**Searching for a wanted band gap across crystals of space group P6_3/mmc**

The task is to pick, from 8 crystals of space group P6_3/mmc, a crystal whose band gap is 1.650 eV, give or take 0.040 eV. Each candidate is calculated in turn with HSE06+D3, using VASP.

For each candidate, the volume per atom is already known from earlier calculations. The table that follows lists them.

| candidate | volume per atom (Å³) |
|---|---|
| WS2 | 17.95 |
| WSe2 | 20.22 |
| AlSe | 25.41 |
| MoSe2 | 20.11 |
| MoS2 | 17.64 |
| AlS | 22.05 |
| GaS | 21.97 |
| InS | 26.85 |

Among crystals of space group P6_3/mmc, a larger volume per atom mostly goes together with a larger band gap, as earlier results show. This gives us a useful hint for choosing the next candidate.

We start with AlS, whose band gap comes out as 2.466 eV. To bring the value down, a crystal with a smaller volume per atom is needed. MoS2, with a volume per atom of 17.64 Å³, gives 1.555 eV. If we draw a straight line through the last two results, it reaches the target at a volume per atom of roughly 18.10 Å³. The closest remaining candidate is WS2 (17.95 Å³), which gives 1.666 eV. This matches the target of 1.650 eV, so this crystal is the one we were looking for. The search took three runs.